The task is to find the pressure at which AlGa3B2N6 (Amm2) has a volume per atom of 11.815 Å³, within 0.020 Å³. Each trial is a vdW-DF-cx calculation in SIESTA. Only the settings 0, 0.5, 1 and 2 GPa can be computed. Intermediate values are not available.

The first run, at 0 GPa, gives 12.060 Å³. Our value is too high at this stage. Since pressure lowers the volume per atom, the next setting to try is 1 GPa, and it gives 11.808 Å³. The run at 1 GPa, giving 11.808 Å³, satisfies the condition, and the search ends after two runs.